# A crystal with a given elastic constant C33 among crystals that contain aluminium

Search over 12 crystals that contain aluminium for an elastic constant C33 of 119 GPa within 9 GPa. Method: SevenNet-0 in SevenNet 0.13.0, one candidate per run. Known formation energies of the candidates, from earlier calculations:

| candidate | formation energy (eV/atom) |
|---|---|
| Al6CoNi2 (I4/mmm) | -0.492 |
| AlBPN (P3m1) | -0.677 |
| AlCuTe2 (P3m1) | -0.326 |
| TiAlCoIr (P4mm) | -0.771 |
| Y3AlO6 (R3) | -3.349 |
| YAlN2 (P4/mmm) | -1.095 |
| ScAlO3 (R32) | -3.253 |
| Al2In2Sb2PN (P3m1) | -0.087 |
| Al5AsP4 (I-4m2) | -0.618 |
| AlInSbN (R3m) | -0.018 |
| AlGa5As5P (P3m1) | -0.383 |
| YAl4GaN6 (P3m1) | -1.169 |

The choice is guided by earlier results for crystals that contain aluminium: a higher formation energy mostly means a lower elastic constant C33.

The first run, for YAlN2, gives 332 GPa. To come down, the search turns to a higher formation energy: AlInSbN (formation energy -0.018 eV/atom) yields 70 GPa. By a straight line through the last two results, the target lies at a formation energy of about -0.219 eV/atom, so AlCuTe2 (-0.326 eV/atom) is next: 79 GPa. Too low. Next is TiAlCoIr, whose formation energy is lower (-0.771 eV/atom). Result: 247 GPa. The last two results, joined by a straight line, point to a formation energy near -0.432 eV/atom. AlGa5As5P, at -0.383 eV/atom, comes nearest and gives 117 GPa. This crystal is therefore the answer, found after five runs.